Which of 8 selenium-doped crystals that contain sulfur has a substitution energy of 0.426 eV, to within 0.010 eV? Calculations with PBE+D3(BJ) in VASP 6.6.1, one candidate at a time, answer this.

The table below lists the change in volume per atom for each candidate, taken from earlier calculations.

```
candidate  crystal structure                      defect  change in volume (%)
TiWTe2S2               P-6m2  Se-doped, cell of 24 atoms                −0.254
HgS                   P3_221  Se-doped, cell of 24 atoms                 0.834
Bi4Te3S3                 R3m  Se-doped, cell of 30 atoms                 0.620
BiSbTe2S                 R3m  Se-doped, cell of 35 atoms                 0.536
ZrPdWS6                   Cm  Se-doped, cell of 27 atoms                 0.509
NbWMo2S8                Pmm2  Se-doped, cell of 24 atoms                 1.004
Hg3TeS2                   C2  Se-doped, cell of 24 atoms                 0.704
LiTi3S6                P-3m1  Se-doped, cell of 30 atoms                 0.838
```

The choice is guided by earlier results for selenium-doped crystals that contain sulfur, in which candidates with a larger change in volume per atom mostly have a higher substitution energy.

Starting with Se-doped NbWMo2S8, the result is 0.577 eV. This is above the target, so we move to a crystal with a smaller change in volume per atom, namely Se-doped LiTi3S6 (0.838 %), which gives 0.450 eV. The linear estimate from the last two results is a change in volume per atom of about 0.807 %. The closest remaining candidate is Se-doped HgS, at 0.834 %, which gives 0.132 eV. We have stopped the search here. The closest value we found was 0.450 eV, for Se-doped LiTi3S6, whereas the results to date and the guiding rule put the change in volume per atom of the wanted crystal between 0.834 % and 0.838 %. None of the candidates not yet tried lies within that window.